### Screening single layers by ionisation energy

There are 10 single layers to choose from. We want one with an ionisation energy of 5.336 eV, give or take 0.100 eV. We calculate one candidate at a time with HSE06 in VASP. The structures used here come from an earlier relaxation with PBE.

Earlier calculations give the band gap for each candidate. They are listed in the table below.

| candidate | band gap (eV) |
|---|---|
| Ge6Sn2Se5S3 | 1.535 |
| MnBi2Te4 | 1.468 |
| CuAuCl2O4 | 1.827 |
| BaGeO2 | 2.604 |
| ZnSn2O3 | 2.970 |
| MgCdI4 | 3.299 |
| Bi2Se2O | 1.619 |
| ZrHfSeS3 | 1.661 |
| ZnBi2Te4 | 1.034 |
| LiGaCl4 | 4.782 |

Among single layers, a larger band gap mostly goes with a higher ionisation energy. This is known from earlier results. It guided my choice.

For Bi2Se2O, the first candidate, we get 5.776 eV.

The value is too high, so the next crystal needs a smaller band gap. We try MnBi2Te4 (1.468 eV) and get 5.397 eV.

This is within the tolerance. So this crystal is the one, found after two runs.